The question is this. At what share of As replaced by Sb does the volume per atom of Ga4In2As5P (Pm) reach 28.045 Å³, within 0.300 Å³? We answer it with PBE calculations in VASP. Runs are only possible at 0, 20, 60, 80 and 100 %.

A first calculation at 100 % gives 30.367 Å³. Starting at an extreme setting gave a value that was too high. Only one direction is now open. The next run uses 60 % and returns 28.226 Å³. That lies within the tolerance. The search is complete after two runs.